The aim is to find the biaxial strain in the (001) plane at which La4N3F3 (P2/m) has a density of 6.299 g/cm³, to within 0.010 g/cm³. I use PET-MAD-S 1.6 in UPET 0.3.1. Available settings: -4.5, -3, -1.5 and 0 %. Calculations at other settings are not possible.

At −4.5 %, the result is 6.366 g/cm³. The value so far is too high. Since stretching a crystal usually lowers its density, I moved to −1.5 %, which gives 6.231 g/cm³.

Fitting a straight line to the last two runs, I expect the target near −3.0 %. The run at −3 %, the nearest option, gives 6.303 g/cm³. It matches the target of 6.299 g/cm³ within the tolerance. Search complete.